Ga2O3 (C2/m): adjusting biaxial strain in the (001) plane to reach a set volume per atom

The volume per atom of Ga2O3 (C2/m) should come to 10.419 Å³, within 0.030 Å³. The biaxial strain in the (001) plane that achieves this is sought with PBEsol in Quantum ESPRESSO. At -2.4, -1.2, 0, +1.2 and +2.4 % a run is possible, and at no other setting.

The first run, at -2.4 %, gives 10.248 Å³. Because stretching a crystal usually gives it more volume, a value that is too low calls for a move toward 0 %. There the result is 10.570 Å³. The last two results, joined by a straight line, point to about -1.1 %. At -1.2 %, the closest setting, the value is 10.405 Å³. This lies within the tolerance. Done in three runs.

For reference, the runs in the order they were carried out:

| strain (%) | volume per atom (Å³) |
|---|---|
| -2.4 | 10.248 |
| 0 | 10.570 |
| -1.2 | 10.405 |